Which of 9 oxygen interstitials has a defect formation energy of 1.23 eV, within 0.10 eV? The defect formation energy is calculated with PBE in Quantum ESPRESSO, one candidate at a time. The following values of maximum shift of a host atom come from earlier calculations on the candidates.

```
candidate,crystal structure,defect,max. shift of a host atom (Å)
Zn2SeS,P3m1,"O interstitial, cell of 37 atoms",0.5
YB2,P6/mmm,"O interstitial, cell of 25 atoms",0.4
SiC,P6_3mc,"O interstitial, +4.5% biaxial strain in the (0001) plane, cell of 33 atoms",0.4
CaAlF5,C2/c,"O interstitial, cell of 29 atoms",1.3
NaCl,rock salt,"O interstitial, cell of 33 atoms",0.6
CsCaF3,cubic perovskite,"O interstitial, cell of 36 atoms",0.9
BaO2,I4/mmm,"O interstitial, cell of 25 atoms",0.6
CuO,P4_2/mmc,"O interstitial, cell of 33 atoms",0.7
AlGaCu2O4,P2/m,"O interstitial, cell of 33 atoms",0.3
```

Earlier results for oxygen interstitials show that those with a larger maximum shift of a host atom mostly have a higher defect formation energy. This trend guided the choice of candidates.

For the O interstitial in CuO, the first candidate, the defect formation energy comes out as 2.95 eV. With the value too high, the next candidate is the O interstitial in YB2, with a smaller maximum shift of a host atom (0.4 Å). It yields −2.00 eV. This is too low, so a crystal with a larger maximum shift of a host atom is next: the O interstitial in NaCl, at 0.6 Å. It gives 1.27 eV. This crystal meets the target of 1.23 eV, so the search stops here.